Our question is simple to state: what pressure brings the mean nearest-neighbour distance of Ta2Nb3N5 (C2/m) to 2.147 Å, to within 0.001 Å? Calculations with AM05 in SIESTA will tell us. Runs are available at 0, 2, 4 and 8 GPa and at no other settings.

Starting at 0 GPa, the calculation returns 2.161 Å.

A value that is too high can be corrected with some basic physics: pressure usually brings the atoms closer together. So we move to 2 GPa. This gives 2.158 Å.

A straight line through the last two runs reaches the target at about 9.3 GPa. The nearest available setting is 8 GPa, which gives 2.147 Å.

That result is close enough to 2.147 Å, and we can stop.